## Finding the biaxial strain in the (001) plane at which MgO (Pm-3n) reached a chosen mean nearest-neighbour distance

The question was at which biaxial strain in the (001) plane MgO (Pm-3n) would have a mean nearest-neighbour distance of 1.9553 Å, to within 0.0020 Å. Calculations with PBE in VASP 6.6.1 were used to answer it. We were able to run the calculations at -3, -2, -1 and 0 % and at no other settings.

I started at 0 %, which gave 1.9894 Å.
At this point the value was too high. From physics, stretching a crystal usually moves its atoms apart. Following this, -2 % was run next and gave 1.9657 Å.
A linear estimate from the last two runs put the target at about -2.9 %. The closest setting available was -3 %, and the run there gave 1.9544 Å.
This met the target of 1.9553 Å within the tolerance, so the search was complete.